### A target effective electron mass among crystals of three elements

Which of these 13 crystals of three elements has an effective electron mass of 0.33 mₑ, within 0.03 mₑ? We calculate the effective electron mass one candidate at a time with PBE+D3(BJ) in CP2K 2026.2.

The table shows the band gap of every candidate, taken from earlier calculations.

```
candidate  structure  band gap (eV)
AlBiSe3          R3c           0.92
CaMg2Bi2       P-3m1           0.60
Ga2TeSe        P-3m1           0.46
Sr2NF           R-3m           1.57
SI2O6           C2/c           1.80
RbAgBr2        P-3m1           2.07
MgAl2S4         R-3m           1.99
SnPbI4          P2/m           1.96
Zn4Te3Se       P-43m           1.05
Ag3SI             R3           0.53
BaNa2S2        P-3m1           2.91
Zn3Te2Se        P3m1           0.59
RbIF2           R-3m           2.40
```

We can use what is known for crystals of three elements. In earlier results, those with a larger band gap mostly had a larger effective electron mass, so that is how we pick.

First up is Zn3Te2Se, which gives 0.09 mₑ. That is too low, so the next pick has a larger band gap: Zn4Te3Se, at 1.05 eV. It gives 0.09 mₑ. Since that is too low, we choose Sr2NF, with a larger band gap of 1.57 eV, and obtain 0.33 mₑ. The search stops with this crystal, since it is the one we were looking for.